Of 8 crystals of space group P2_1/c that contain sulfur, I want the one whose volume per atom is 20.3 Å³, within 0.5 Å³. Calculations with PET-MAD-S 1.6+D3(BJ) in UPET 0.3.1 are done for one candidate at a time.

The mean atomic mass of each candidate is already known and is listed below.

| candidate | mean atomic mass (u) |
|---|---|
| H4CSN2 | 9.51 |
| PdPtSe2S2 | 87.26 |
| P2S3 | 31.63 |
| RbBS3 | 38.49 |
| As2S3 | 49.20 |
| H2C3S2 | 14.60 |
| H10C14SNO | 8.90 |
| ZrS2 | 51.78 |

For crystals of space group P2_1/c that contain sulfur, those whose mean atomic mass is higher have mostly had a volume per atom that is larger as well, according to earlier results. That guides which candidate comes next.

I start with PdPtSe2S2, which gives 20.9 Å³.

Above target. The next choice is ZrS2, with a lower mean atomic mass of 51.78 u, giving 20.5 Å³.

This is the crystal that was looked for, so the search ends here.